**Matching the minimum direct gap of ZrGePb2N4 (Cm) to a target value through the biaxial strain in the (100) plane**

The biaxial strain in the (100) plane at which the minimum direct gap of ZrGePb2N4 (Cm) reaches 2.98 eV, within 0.01 eV, is sought by calculations with HSE06@PBE in GPAW. Prior to these calculations, the structures had been relaxed with PBEsol. No settings other than -3, -2, -1 and 0 % were considered in the runs.

At 0 %, the first run yields 3.06 eV.

The first run was made at the extreme setting and gave a value that is too high, so only settings on one side remain. The next run, at −1 %, gives 2.98 eV. The target of 2.98 eV is met within the tolerance, and the search is stopped.